## Search over biaxial strain in the (0001) plane for a prescribed density of GeS (R3m)

This section describes a search for the biaxial strain in the (0001) plane that brings the density of GeS (R3m) to 4.689 g/cm³, within 0.006 g/cm³. All runs use PBEsol in GPAW 26.7.0. Runs can be carried out at -4.5, -3, -1.5 and 0 % only.

The first run, at 0 %, gives 4.535 g/cm³. The present value is too low. As stretching a crystal usually lowers its density, the appropriate next setting is -1.5 %. The calculation at this setting gives 4.598 g/cm³. A linear estimate based on the last two results places the target near -3.7 %. The run is made at the closest available setting, -3 %, and yields 4.673 g/cm³. The change was in the correct direction but insufficient. Continuing to -4.5 % gives 4.702 g/cm³. The target of 4.689 g/cm³ lies between the results for -4.5 % and -3 %, which are neighbouring settings, but neither result is within the tolerance. The closer of the two is -4.5 %, with 4.702 g/cm³. Linear interpolation between the two results places the target at about -3.8 %.